Search for the biaxial strain in the (0001) plane that yields a specified density in MgCd (P3m1)

For MgCd (P3m1), the biaxial strain in the (0001) plane is sought at which a density of 5.00 g/cm³ is obtained, with a tolerance of 0.01 g/cm³. All runs were carried out with PBE in VASP. The settings accessible to the calculations are restricted to 0, +1.5, +3 and +4.5 %.

The search is started at 0 %, which yields 5.09 g/cm³.

It is known that stretching a crystal usually lowers its density. With the value so far too high, +3 % was therefore calculated next, giving 4.93 g/cm³.

A straight line through the last two results reaches the target at about +1.7 %. The nearest available setting, +1.5 %, gives 5.00 g/cm³.

This is within the tolerance of the target, 5.00 g/cm³, and the search was ended after three runs.